The task is to determine the biaxial strain in the plane normal to [001] at which the band gap of SiO2 (rutile) reaches 6.35 eV, within 0.01 eV. This is addressed by calculations with r2SCAN in the unnamed code. Calculations are available only at the following settings: -2.45, 0, +1.06, +1.25, +4.55 and +4.78 %.

A first calculation at 0 % yields 6.53 eV. The value is too high, and one run alone does not indicate the direction of change. A second run at +1.06 % gives 6.35 eV. This is within the tolerance of the target, and the search ends.